We look for the pressure at which the lattice parameter b of Nb4CN3 (Pmm2) equals 5.759 Å, allowing a tolerance of 0.003 Å. The answer comes from calculations with PET-OMat-S in UPET. For this question, results exist at 0, 3, 6, 9 and 12 GPa only.

We begin at 12 GPa, where the calculation gives 5.729 Å. The value so far is too low. Since pressure usually shortens the lattice parameters, the next setting to try is 9 GPa, which gives 5.743 Å. A straight line through the last two runs reaches the target at about 5.6 GPa. The nearest available setting is 6 GPa, which gives 5.757 Å. This is within the tolerance, so the search ends here.